Calculations with PET-OMat-S in UPET 0.3.1 were run to find the pressure that brings the mean nearest-neighbour distance of In3Sb2As (Imm2) to 2.7382 Å, within 0.0040 Å. Only the following settings are available for the runs: 0, 1, 2 and 4 GPa.

The search begins at 0 GPa, which gives 2.7490 Å. Because pressure usually brings the atoms closer together, a value that is too high calls for a move toward 1 GPa. The run there gives 2.7288 Å. No setting reaches the target. The results for the neighbouring settings 0 GPa and 1 GPa lie on either side of 2.7382 Å, but neither is within the tolerance. Closest is 1 GPa, at 2.7288 Å. A straight line between the two results crosses 2.7382 Å at about 0.5 GPa.